**CdSe (zinc blende): adjusting biaxial strain in the (110) plane to reach a set band gap**

The band gap of CdSe (zinc blende) should come to 0.75 eV, within 0.01 eV. The biaxial strain in the (110) plane that achieves this is sought with SCAN in GPAW. The available settings are 0, +0.8, +1.6 and +2.4 %, and nothing in between can be run.

At 0 %, the first result is 0.95 eV. Already at an end of the range, the first run gave a value that is too high. That leaves settings on one side only. Next is +1.6 %, which gives 0.82 eV.

Drawing a straight line through the last two results puts the target at about +2.46 %. The run at +2.4 %, the nearest setting, gives 0.75 eV. That is within the tolerance of the target, so the search ends.